At which strain along [11-20] under uniaxial stress does the volume per atom of MgTe (wurtzite) come to 33.19 Å³, within 0.02 Å³? This is answered with PBEsol in VASP. The calculations cover only the settings -3, -2, -1 and 0 %.

A first run is made at 0 %. The result is 33.41 Å³. The next run uses -1 % and gives 33.31 Å³. This choice follows from the last result, which was too high, and from the fact that stretching a crystal usually gives it more volume. A straight line through the last two runs reaches the target at about -2.2 %. The nearest setting available is -2 %. It gives 33.19 Å³. That is within the tolerance, so no further run is needed.